Finding the pressure that gives In2Cu (Amm2) a chosen density

The task is to find the pressure at which In2Cu (Amm2) has a density of 7.82 g/cm³, within 0.01 g/cm³. The calculations use PBEsol in VASP 6.6.1. The available settings are limited to 0, 0.5, 1, 1.5 and 2 GPa.

The search starts at 0 GPa. The result is 7.56 g/cm³.
So far the value is too low. It is known that pressure raises the density. This points to 1 GPa as the next setting. The result is 7.70 g/cm³.
By a straight line through the last two results, the target lies at about 1.86 GPa. The nearest setting available is 2 GPa. There the result is 7.82 g/cm³.
This is within the tolerance of the target. The search ends with three runs in total.

The following table gives all runs in sequence.

| pressure (GPa) | density (g/cm³) |
|---|---|
| 0 | 7.56 |
| 1 | 7.70 |
| 2 | 7.82 |